# Finding a wanted minimum direct gap among films that contain lutetium

I used PBEsol in VASP to find which of 9 films that contain lutetium reaches a minimum direct gap of 3.017 eV. The tolerance was 0.100 eV, and each run covered one candidate. The mean nearest-neighbour distance of every candidate is already known from earlier calculations. I have listed them below.

```
candidate	crystal structure	film	mean nearest-neighbour distance (Å)
LuNiP(110)	half-Heusler	4.1 Å	2.37
LuVO4(110)	I4_1/amd	4.9 Å	1.79
LuPO4(110)	I4_1/amd	4.8 Å	1.66
CsLuS2(11-20)	P6_3/mmc	3.9 Å	2.77
Lu2O3(0001)	P-3m1	17.2 Å	2.22
LuInO3(0001)	R-3	9.8 Å	2.11
LuScNi2Sb2(11-20)	R3m	4.3 Å	2.46
LuNbO4(001)	P2/c	5.2 Å	1.91
LuZnCuAs2(11-20)	P3m1	4.0 Å	2.48
```

The choice was guided by earlier results for films that contain lutetium. In those, a larger mean nearest-neighbour distance mostly came with a smaller minimum direct gap. The search began with LuZnCuAs2(11-20). That gives 1.251 eV. That is too low. So the next candidate has a smaller mean nearest-neighbour distance: LuInO3(0001), at 2.11 Å. It gives 2.145 eV. The last two results, on a straight line, reach the target at a mean nearest-neighbour distance near 1.75 Å. Among the candidates left, LuVO4(110) is nearest with 1.79 Å. It comes out at 3.041 eV. That matches the target of 3.017 eV. The search ends with this crystal, after three runs.